We are looking among 12 crystals of space group Cmmm for one with a mean nearest-neighbour distance of 2.036 Å, to within 0.040 Å. Each candidate is calculated separately with PET-OMat-S in UPET 0.3.1.

The candidates and their known mean atomic mass are listed in the table below.

| candidate | mean atomic mass (u) |
|---|---|
| GaIn3 | 103.5 |
| TiNbO4 | 34.1 |
| La2YAl3O9 | 39.4 |
| ScHf | 111.7 |
| CaMgHfGe2 | 77.6 |
| Al6NiCu2Ru3 | 54.2 |
| Co3Si2Ge | 50.9 |
| AlMo2B2 | 48.1 |
| CrW2O9 | 47.0 |
| TiNb2Co9 | 63.7 |
| IrW | 188.0 |
| CaAgPt4 | 154.7 |

Earlier results tell us that for crystals of space group Cmmm, the mean nearest-neighbour distance is mostly larger when the mean atomic mass is higher. That guides the choice here.

Our first calculation is for TiNb2Co9: 2.537 Å. That is too high, so next we take a crystal with a lower mean atomic mass: TiNbO4, whose mean atomic mass is 34.1 u. It gives 2.004 Å. That is close enough to 2.036 Å, and this crystal is the one we were after.